### Which biaxial strain in the (001) plane brings the volume per atom of LaP (rock salt) to a set value?

Which biaxial strain in the (001) plane gives LaP (rock salt) a volume per atom of 26.006 Å³, to within 0.100 Å³? Runs with PBEsol in VASP settle the question. For this task, you pick your runs from -3, -1.5, 0, +1.5 and +3 % and from nothing else.

You start at 0 % and obtain 26.688 Å³. The current value is too high. From physics we know that stretching a crystal usually gives it more volume, so -3 % is the sensible next choice. It yields 25.329 Å³. A straight line through the two latest points meets the target at roughly -1.5 %. At -1.5 %, the nearest setting, the result is 26.007 Å³. This lies within the tolerance, so the search stops.